I tried to determine the share of Co replaced by Ni at which Co5Cu (Cm) reaches a transverse speed of sound of 2.75 km/s, allowing a deviation of 0.01 km/s. All runs were done with EAM in LAMMPS 22 Jul 2025. Runs were possible only at 0, 20, 60, 80 and 100 %, so I had to choose from these values.

I began with a run at 0 %, which gave 2.72 km/s. I began with the extreme setting, but the value it gave was too low. All remaining settings lay on one side of it. With 60 % I obtained 2.81 km/s.

A straight line through the last two runs reaches the target at about 20 %. The nearest setting I could use was 20 %, and it gave 2.75 km/s. Because this result is within the tolerance of the target, I did not need any further runs.